Which of 10 crystals of space group R3m that contain arsenic has an elastic constant C11 of 113 GPa, within 1 GPa? To find out, the elastic constant C11 was calculated for one candidate after another with PET-MAD-S 1.6+D3(BJ) in UPET 0.3.1. The following table shows the formation energy of each candidate, which was obtained in earlier calculations.

```
candidate	formation energy (eV/atom)
Ga5SbAs2P2	-0.38
AlGaSbAs	-0.36
AlIn6As7	-0.39
Al3GaSbAs3	-0.43
AlGa3TlAs5	-0.34
AlGa3In3As7	-0.40
Al8As5P3	-0.64
AlGa3Sb3As	-0.28
Ga5AsP4	-0.50
Al3GaAs3P	-0.58
```

Previous results indicate that, for crystals of space group R3m that contain arsenic, those with a higher formation energy tend to have a lower elastic constant C11. I used this to select the candidates.

I began with Ga5SbAs2P2, which gives 126 GPa.

The value is above the target, so the next candidate has a higher formation energy. This is AlGa3Sb3As (-0.28 eV/atom), which gives 106 GPa.

A linear estimate based on the last two results suggests a formation energy of about -0.32 eV/atom. Of the remaining crystals, AlGa3TlAs5 (-0.34 eV/atom) lies nearest to this, and its result is 113 GPa.

This is within the tolerance, so this crystal is the one that was being looked for.